The question addressed here is which of 15 point defects in crystals that contain gallium reaches a substitution energy of 1.608 eV, allowing a deviation of 0.200 eV. Candidates were calculated singly with r2SCAN in VASP 6.6.1.

For each candidate, the distance to the site's neighbours has already been calculated. These values are collected below.

```
candidate,crystal structure,defect,mean distance to neighbours (Å)
Al2GaIn3N6,Cm,"P-doped, cell of 24 atoms",2.21
AlGaAsP,R3m,"In-doped, cell of 28 atoms",2.56
AlGa5N6,R3,"P-doped, cell of 48 atoms",2.21
GaAlAs2,P3m1,"Mg-doped, cell of 36 atoms",2.56
Ti2GaAs3,P-6m2,"P-doped, cell of 24 atoms",2.56
GaHO2,Pmn2_1,"Ge-doped, cell of 32 atoms",2.08
MgScGaO4,R3m,"Li-doped, cell of 28 atoms",1.99
Ga3AgAs2Se2,P-4m2,"Al-doped, cell of 32 atoms",2.43
Al3Ga3PN5,P3m1,"Zn-doped, cell of 36 atoms",2.08
YTi2Ga4,I4/mmm,"Si-doped, cell of 28 atoms",2.77
AlGa2InAs4,Pm,"Hg-doped, cell of 32 atoms",2.62
LiGaO2,R-3m,"N-doped, cell of 28 atoms",2.12
GaInP2,Cm,"Fe-doped, cell of 32 atoms",2.35
GaInTe2,R-3m,"Mg-doped, cell of 28 atoms",2.98
Al2Ga3InN6,P3m1,"Cd-doped, cell of 48 atoms",2.17
```

The selection is guided by earlier results for point defects in crystals that contain gallium: in these, a larger distance to the site's neighbours mostly goes with a lower substitution energy.

The value obtained for Ge-doped GaHO2, the starting candidate, is 3.008 eV.

As the result exceeds the target, the search moves to a larger distance to the site's neighbours. The next candidate, Fe-doped GaInP2 (2.35 Å), yields 1.515 eV.

This is the crystal that was looked for, and the search concludes after two runs.